This search sought the pressure giving TiPtGe (half-Heusler) a Poisson's ratio of 0.3659, within 0.0020. All runs used PET-OMAD-S with UPET. Runs were possible only at 0, 3, 6 and 12 GPa.

The first run, at 3 GPa, gave 0.3424.

The value was below the target. With a single run the direction was unknown, so a second run followed at 6 GPa, giving 0.3516.

A straight line through the two latest runs gave about 10.7 GPa for the target, so the next run was at 12 GPa, the closest available. It gave 0.3651.

The result fell inside the tolerance, so no further runs were made. The search took three runs.